This entry searches 8 crystals that contain phosphorus for a band gap of 1.1 eV. A deviation of 0.1 eV is accepted. Each candidate is calculated in turn with rev-vdW-DF2 in VASP. Relaxation of the structures was done separately, with r2SCAN.

For each candidate, the mean atomic mass is known in advance:

| candidate | mean atomic mass (u) |
|---|---|
| Ga6SbP5 (P3m1) | 57.91 |
| Al2BP3 (P3m1) | 26.28 |
| Al6SbP5 (P3m1) | 36.54 |
| Al3In2As2P3 (R3m) | 55.34 |
| AlIn3P4 (Pm) | 61.92 |
| InPO4 (P3_121) | 34.96 |
| Ru4AsP (P4mm) | 85.03 |
| In6SbP5 (P3m1) | 80.46 |

This search draws on earlier results for crystals that contain phosphorus. In those, the band gap was mostly smaller when the mean atomic mass was higher. The next candidate is chosen accordingly.

Candidate one is InPO4. The calculated value is 3.2 eV.

The value is too high. The search moves to a higher mean atomic mass. For In6SbP5, with 80.46 u, the result is 0.0 eV.

If the last two results are joined by a straight line, the target corresponds to a mean atomic mass of roughly 64.82 u. Among those not yet calculated, AlIn3P4 (61.92 u) is nearest, and the result is 1.0 eV.

With this result the search is complete after three runs. This crystal is the answer.